At which share of Hf replaced by Zr does the maximum zone-centre vibration frequency of HfO2 (Pca2_1) come to 711 cm⁻¹, within 1 cm⁻¹? This is determined from PBEsol calculations carried out in the unnamed code. The set of settings at which runs are possible is limited to 0, 25, 50, 75 and 100 %.

The initial run is made at 0 % and yields 726 cm⁻¹. The search began at an extreme of the available settings. The value obtained there was too high, which leaves only settings on one side. Of these, 25 % is taken next and gives 722 cm⁻¹. A linear estimate from the last two runs gives about 94 %. Since 100 % is the nearest available setting, it is used next, yielding 711 cm⁻¹. Since this is within the tolerance, the search terminates here, having required three runs.

All runs discussed in this section are summarised in the table below, in the order of execution.

```
share replaced (%)  max. vibration at Γ (cm⁻¹)
0                                          726
25                                         722
100                                        711
```